We searched for the pressure that brings the density of LaNi2Sn2 (I4/mmm) to 8.907 g/cm³ within 0.030 g/cm³, calculating each setting with LDA in CP2K. The available runs are restricted to 0, 2, 4 and 8 GPa, and intermediate settings were not computed.

A first calculation at 0 GPa yields 8.339 g/cm³. Given that pressure raises the density, a value that is too low points toward 2 GPa, and the run there gave 8.490 g/cm³. The last two runs, joined by a straight line, suggest roughly 7.5 GPa, and the nearest setting we could use, 8 GPa, yields 8.892 g/cm³. This is within the tolerance, which ends the search after three runs.